For ScSbSe3 (single layer), the aim is a film height of 6.55 Å within 0.01 Å. The biaxial strain in its plane is varied, and each setting is calculated with r2SCAN in VASP 6.6.1. We were able to run the calculations at -0.8, 0, +0.8 and +1.6 %, and at no other settings.

Starting at 0 %, we obtain 6.53 Å. The value is below the target. Since one run alone does not indicate the direction, we try +1.6 %, which gives 6.42 Å. Moving the other way, to -0.8 %, gives 6.58 Å. The search ends without a setting inside the tolerance. The target of 6.55 Å falls between the results for -0.8 % and 0 %, which are adjacent among the available settings, yet both miss it. 0 % comes closest, with 6.53 Å. Interpolating linearly between the two gives an estimate of about -0.32 %.